Among 12 crystals that contain sodium, we seek one with a Young's modulus of 61 GPa to within 4 GPa, calculating the Young's modulus with MACE-MPA-0 in MACE for one candidate at a time. Previously computed values of the mean nearest-neighbour distance are collected for all candidates in the following table.

| candidate | mean nearest-neighbour distance (Å) |
|---|---|
| NaLi2Ga3Se3S3 (P31m) | 2.583 |
| Na2GeS3 (Cmc2_1) | 2.414 |
| Na10In2Se7S (Pm) | 2.751 |
| NaPt2S3 (R-3m) | 2.478 |
| NaZrTiBiO6 (Cm) | 1.994 |
| Na5Sr2As3 (I4/mmm) | 3.113 |
| NaLiAl2O4 (C222_1) | 1.868 |
| Na4ZnAsP (R3m) | 2.655 |
| Na5Ag3O4 (I4/mmm) | 2.217 |
| NaZr2BiO6 (Fm-3m) | 2.253 |
| Na3P (ReO3 type) | 2.737 |
| Na5Li2AgO4 (C2/m) | 2.140 |

Previous results for crystals that contain sodium reveal an inverse correlation: those with a larger mean nearest-neighbour distance mostly exhibit a lower Young's modulus. This informs the order of evaluation. The initial calculation, for Na4ZnAsP, returns a Young's modulus of 34 GPa. The result is below the target, so Na2GeS3, with a smaller mean nearest-neighbour distance of 2.414 Å, is calculated next and gives 30 GPa. For Na2GeS3, the value departed from the target rather than approaching it, which shows that the mean nearest-neighbour distance is not the sole factor. Further candidates are considered. Since the result lies below the target, the next candidate should have a smaller mean nearest-neighbour distance. The choice is Na5Li2AgO4 (2.140 Å), giving 41 GPa. As this falls short of the target, a crystal with a smaller mean nearest-neighbour distance is chosen next: NaZrTiBiO6, with 1.994 Å, which gives 64 GPa. Agreement with 61 GPa is achieved within the tolerance, identifying this crystal as the one sought.